# Finding the biaxial strain in the (0001) plane at which AlGaIn2O6 (R3) reaches a target band gap

For AlGaIn2O6 (R3), we look for the biaxial strain in the (0001) plane that gives a band gap of 1.70 eV within 0.02 eV. Each run is a calculation with PBE in Quantum ESPRESSO. The setup permits calculations at 0, +0.8, +1.6 and +2.4 %, and no other values can be chosen.

The run at +0.8 % serves as a starting point and gives 1.91 eV.

This lies above the target. A second run at +2.4 % is needed to establish the direction, and it gives 1.69 eV. This result lies within the tolerance of the target, and the search ends here.